Target: density of Li2FeNiO4 (I-4m2) equal to 4.964 g/cm³ (tolerance 0.010 g/cm³). Varied: biaxial strain in the (110) plane. Method: PBEsol, VASP. The permitted settings are -1.6, -0.8, 0, +0.8 and +1.6 %. No other values can be requested.

The first run, at 0 %, gives 4.903 g/cm³. -1.6 % is chosen next. The value so far is too low, and stretching a crystal usually lowers its density. The run with -1.6 % gives 5.017 g/cm³. A linear estimate based on the last two runs gives -0.86 %. The closest available setting is -0.8 %. It yields 4.961 g/cm³. This is within the tolerance, and the search ends.